At which share of O replaced by Se does the lattice parameter a of YTaO4 (P2/c) reach 5.1653 Å, within 0.0080 Å? This is determined by calculations with PET-OMat-S in UPET. The available settings are limited to 0, 3.12, 6.25 and 12.5 %.

Run 1, at 12.5 %: 5.2948 Å.
The first run was made at an end of the available range and gave a value that was too high, so only settings on one side remain. 3.12 % was run next and gave 5.1644 Å.
This is within the tolerance, and the search ends.